Among 12 crystals of three elements, one with a minimum direct gap of 4.019 eV, within 0.200 eV, is sought. The minimum direct gap is obtained with r2SCAN in VASP, one candidate per run. The calculations use geometries relaxed earlier with LDA.

Known values of mean atomic mass for all candidates are listed here.

| candidate | structure | mean atomic mass (u) |
|---|---|---|
| SrAgAs | P6_3/mmc | 90.14 |
| Sc2SeO2 | I-4m2 | 40.18 |
| BaZrO3 | cubic perovskite | 55.31 |
| Mg2ZnO3 | P2_1/m | 27.00 |
| La2I3F3 | Amm2 | 89.44 |
| Sr3Mo2O9 | R-3c | 42.77 |
| ZrHfO4 | Cmmm | 55.62 |
| Si4GeSn5 | Imm2 | 77.85 |
| ScInN2 | Pna2_1 | 46.95 |
| CsCd4As3 | P4/mmm | 100.91 |
| AgTcO4 | I4_1/a | 44.81 |
| HfWO5 | Amm2 | 63.19 |

The candidates are crystals of three elements. For such crystals of three elements, earlier results link a higher mean atomic mass with a smaller minimum direct gap in most cases. The choice relies on this link.

Starting with Sc2SeO2, the result is 1.294 eV. Since the value is below the target, a crystal with a lower mean atomic mass is chosen next. This is Mg2ZnO3 (27.00 u), which gives 4.131 eV. The value falls inside the tolerance. This is the crystal the search was for.